**Control of mean nearest-neighbour distance in Rh (fcc) by pressure**

For Rh (fcc), the pressure is sought at which the mean nearest-neighbour distance equals 2.672 Å to within 0.002 Å. Each run uses PBEsol in the unnamed code. Calculations are available only at 0, 5, 10 and 15 GPa.

We start at 10 GPa, which gives 2.645 Å. The value so far is too low. Since pressure usually brings the atoms closer together, the next setting is 5 GPa, which gives 2.659 Å. A linear estimate from the last two runs places the target near 0.4 GPa. The closest setting that can be run is 0 GPa, and it gives 2.673 Å. The result lies within the tolerance, so the search stops here.

Each run described above appears in the table below, in the order in which it was made.

| pressure (GPa) | mean nearest-neighbour distance (Å) |
|---|---|
| 10 | 2.645 |
| 5 | 2.659 |
| 0 | 2.673 |